Which pressure brings the lattice parameter a of SrF2 (fluorite) to 5.6456 Å, within 0.0070 Å? Calculations with PET-MAD-S 1.6 in UPET 0.3.1 can answer this. No settings other than 0, 2, 4, 6 and 8 GPa can be used for the runs.

At 0 GPa, the calculation gives 5.7949 Å. Because pressure usually shortens the lattice parameters, and the current value is too high, the appropriate next step is 4 GPa. The run there gives 5.7008 Å. Drawing a straight line through the two most recent points puts the target near 6.3 GPa, so the next run is at 6 GPa, the closest setting available, and it yields 5.6603 Å. The direction was correct but the step too short, so I went on to 8 GPa, which gave 5.6233 Å. Between 6 GPa and 8 GPa, two adjacent settings, the result passes the target of 5.6456 Å, but neither lies within the tolerance. The search therefore concludes without a match. The nearest result is that of 6 GPa, at 5.6603 Å, and a straight line between the two results suggests the target would be reached at approximately 6.8 GPa.